### Finding a target formation energy among crystals that contain silicon

Among 13 crystals that contain silicon, we looked for one with a formation energy of -0.4590 eV/atom, within 0.0300 eV/atom. The formation energy was calculated with PBE in VASP 6.6.1, candidate by candidate. Each candidate had a volume per atom from previous calculations. These values are listed below.

```
candidate     structure  volume per atom (Å³)
CoNiRu2Si8         R-3m                  14.1
Si3GeO8          P4/mmm                   8.4
ZrHfHg2Si2        P-3m1                  19.0
Si4Ge7Sn3           R3m                  25.2
ZrVMo2Si4          Pmm2                  15.4
Zr3Ta2Si3      P6_3/mcm                  17.9
Ca2AgSi            Amm2                  25.5
Cu2HgSiTe4          I-4                  29.0
Ni2SiGe          Pmc2_1                  13.0
Si4GeSn2            R3m                  24.9
Sc3Co9Si2Sn3      P-62m                  14.2
CoPdSi2          Pmc2_1                  13.3
Ni2Mo3Si10       I4/mmm                  14.7
```

The choice followed earlier results for crystals that contain silicon. In these, the formation energy was mostly higher where the volume per atom was larger.

1. Zr3Ta2Si3 was calculated first. The formation energy was -0.7764 eV/atom.
2. The value fell short, so we moved to a larger volume per atom. Si4GeSn2, at 24.9 Å³, gave 0.1595 eV/atom.
3. From the last two results, a straight line pointed to a volume per atom near 20.3 Å³. We took ZrHfHg2Si2, whose volume per atom was 19.0 Å³. It gave 0.0357 eV/atom.

The target window for volume per atom was set at 17.9 Å³ to 19.0 Å³. It followed from the earlier results and the rule that guided the search. No candidate left untried had a volume per atom inside it. The nearest value was Zr3Ta2Si3's, -0.7764 eV/atom. The search ended there.